## Search among crystals that contain aluminium for a target maximum zone-centre phonon frequency without LO shift

Which of 10 crystals that contain aluminium has a maximum zone-centre phonon frequency without LO shift of 280 cm⁻¹, within 20 cm⁻¹? The maximum zone-centre phonon frequency without LO shift is calculated with MACE-MPA-0 in MACE, one candidate at a time.

From earlier calculations, the candidates have the following values of mean nearest-neighbour distance.

```json
[
  {"candidate": "Cs2AlAuI6 (P4/mmm)", "mean nearest-neighbour distance (Å)": 3.092},
  {"candidate": "AlRu3 (Fm-3m)", "mean nearest-neighbour distance (Å)": 2.625},
  {"candidate": "AlIn2RuO6 (R-3)", "mean nearest-neighbour distance (Å)": 1.983},
  {"candidate": "Sc6AlGaN8 (Pmm2)", "mean nearest-neighbour distance (Å)": 2.182},
  {"candidate": "Ta2AlCN2 (Pm)", "mean nearest-neighbour distance (Å)": 2.086},
  {"candidate": "La2LuAlO6 (Pm)", "mean nearest-neighbour distance (Å)": 2.039},
  {"candidate": "InAlN2 (R-3m)", "mean nearest-neighbour distance (Å)": 2.162},
  {"candidate": "Hf4Al6CuAu (C2/m)", "mean nearest-neighbour distance (Å)": 2.721},
  {"candidate": "AlFeMo (I4mm)", "mean nearest-neighbour distance (Å)": 2.499},
  {"candidate": "Al6As3P2N (P3m1)", "mean nearest-neighbour distance (Å)": 2.298}
]
```

Previous calculations on crystals that contain aluminium show a tendency for the maximum zone-centre phonon frequency without LO shift to be lower when the mean nearest-neighbour distance is larger, and this informs the selection.

The calculation for La2LuAlO6, the first candidate, gives a maximum zone-centre phonon frequency without LO shift of 682 cm⁻¹. The result exceeds the target, so the search turns to a larger mean nearest-neighbour distance. With Hf4Al6CuAu, whose mean nearest-neighbour distance is 2.721 Å, the value is 421 cm⁻¹. From a straight line through the last two points, a mean nearest-neighbour distance of about 3.089 Å is expected to meet the target. Cs2AlAuI6 comes closest at 3.092 Å and gives 268 cm⁻¹. This crystal is the one sought, and the search ends here.